At what share of Cd replaced by Hg does the volume per atom of ZnCd3S4 (Amm2) reach 23.66 Å³, within 0.03 Å³? Calculations with PBEsol in VASP 6.6.1 answer this. Runs are possible only at 0, 33.3, 66.7 and 100 %.

The first setting tried is 0 %. It yields 23.32 Å³. The result is too low, and the first run sat at the edge of the range. So only one direction is left. Running 33.3 % gives 23.49 Å³. A straight line through the last two runs reaches the target near 67 %. The nearest available setting is 66.7 %, which gives 23.64 Å³. This meets the target, 23.66 Å³, within the tolerance. The search took three runs.

Below is every run so far, listed in order of execution.

```
share replaced (%)  volume per atom (Å³)
0                                  23.32
33.3                               23.49
66.7                               23.64
```